At what biaxial strain in the (0001) plane does the mean nearest-neighbour distance of Zn7Se3S4 (R3m) reach 2.388 Å, within 0.001 Å? Calculations with PET-OMat-S in UPET 0.3.1 are used to answer this. Calculations are available at the following settings only: -0.75, 0, +0.75 and +1.5 %.

The search begins at 0 %, which gives 2.390 Å.

The value so far is too high. Since stretching a crystal usually moves its atoms apart, the next setting is −0.75 %, which gives 2.384 Å. The search ends without a setting within the tolerance. Neighbouring settings −0.75 % and 0 % give results on either side of 2.388 Å. Of these, 0 % is closer, with 2.390 Å. Interpolating linearly places the target at about −0.25 %.